Among 16 crystals that contain germanium, the workflow seeks one with a mean nearest-neighbour distance within 0.0400 Å of 2.4896 Å, calculating the mean nearest-neighbour distance with LAK in VASP for one candidate at a time. Candidates and their known mean atomic mass:

```
candidate       structure  mean atomic mass (u)
SiGeSn2               R3m                    85
Si2Ge3Sn               Cc                    65
Si5Ge               I-4m2                    36
Ni3PtGe4           P4/mmm                    83
GeSnO4               Cmmm                    43
Pd6Si2Ge            P-62m                    85
HfGeO4             I4_1/a                    53
Ge5C                 P3m1                    63
Ge5Sn                Imm2                    80
GeSn2P4            P2_1/m                    62
Si2GeSn2             Imm2                    73
Mg3ZnSi2Ge2O12         P1                    27
MgGeN2                R3m                    31
Si2Ge                Imm2                    43
GeSn            NiAs type                    96
GeO2             P4_12_12                    35
```

The choice is guided by earlier results for crystals that contain germanium: a higher mean atomic mass there mostly comes with a larger mean nearest-neighbour distance. First, Si2Ge is calculated. Its mean nearest-neighbour distance is 2.3844 Å. To raise the result, HfGeO4 is tried, with a higher mean atomic mass of 53 u. It gives 1.8512 Å. Against the rule of thumb, HfGeO4 moved the result away from the target. Mean atomic mass alone does not decide, and the search goes on. Since the value is too low, the next candidate is GeSn, whose mean atomic mass is higher (96 u). Result: 2.9665 Å. Linear estimate: mean atomic mass of about 78 u. Nearest remaining candidate: Ge5Sn (80 u), giving 2.5387 Å. The result lies above the target, so the search moves to a lower mean atomic mass. Si2GeSn2, at 73 u, gives 2.5464 Å. The step to Si2GeSn2 led away from the target, which shows that mean atomic mass is only a rough guide. The search proceeds. Next, with a lower mean atomic mass: Si2Ge3Sn (65 u), giving 2.4678 Å. The search stops here, since this crystal matches 2.4896 Å.